Using PBEsol in the unnamed plane-wave code, the density of 10 crystals of space group P-3m1 is calculated one candidate at a time until one lies within 0.30 g/cm³ of 2.23 g/cm³.

For all candidates, the mean atomic mass is known in advance:

| candidate | mean atomic mass (u) |
|---|---|
| BaCd2P2 | 84.82 |
| Bi2Te3 | 160.15 |
| KBr | 59.50 |
| Mn3N2 | 38.57 |
| WSe2 | 113.93 |
| BiTe | 168.29 |
| Si | 28.09 |
| Mg | 24.30 |
| Rh3Si2 | 72.98 |
| Si2Ge | 42.93 |

Since earlier results for crystals of space group P-3m1 mostly pair a higher mean atomic mass with a higher density, the candidates are chosen accordingly.

The first candidate is BiTe, with a density of 8.33 g/cm³. This lies above the target. With its lower mean atomic mass of 59.50 u, KBr is calculated next and gives 2.80 g/cm³. From a straight line through the two latest results, the target corresponds to a mean atomic mass of roughly 48.29 u. Among the remaining crystals, Si2Ge (42.93 u) is closest. Its result is 3.42 g/cm³. The result for Si2Ge moved away from the target, against the rule of thumb, so the mean atomic mass is not all that counts. The search continues. Being above the target, this calls for a lower mean atomic mass. Mg, at 24.30 u, gives 1.74 g/cm³. Joining the last two results by a straight line gives about 29.73 u as the mean atomic mass for the target. Si, with 28.09 u, is nearest among those left and gives 2.33 g/cm³. With a result inside the tolerance, this is the crystal sought, found after five runs.